# Strain along [001] under uniaxial stress as a handle on the transverse strain of HfSiO4 (I4_1/amd)

At which strain along [001] under uniaxial stress does the transverse strain of HfSiO4 (I4_1/amd) reach 0.33 %, to within 0.03 %? We answer this with MACE-MPA-0 calculations in MACE. Only the settings -1, -0.5, +0.5 and +1 % are available for runs.

Starting at -0.5 %, we get 0.15 %. The current result is too low. We know that a crystal that is stretched in one direction usually shrinks across it, so we move to -1 %, and the value there is 0.31 %. This meets the target of 0.33 % within the tolerance, so no further runs are needed. In total the search took two runs.